At which biaxial strain in the (001) plane does RbI (CsCl type) attain a strain normal to the plane of 0.61 %, to within 0.09 %? This was determined from PBEsol calculations performed with ABINIT 10.8.3. Calculations are available only at the following settings: -2, -1, +1 and +2 %.

We began at -2 %, which yields 0.84 %.

Because a crystal that is stretched in a plane usually gets thinner across it, a value that is too high indicates on which side the target lies. The next run was therefore made at +1 % and yielded -0.35 %.

A linear estimate from the last two results places the target near -1.4 %. At the closest available setting, -1 %, we obtain 0.40 %.

The search ends without a setting that meets the tolerance. The target of 0.61 % falls between the results obtained at -2 % and -1 %, which are adjacent among the available settings. The nearest value, 0.40 %, belongs to -1 %. A straight line between the two results would reach the target at about -1.5 %.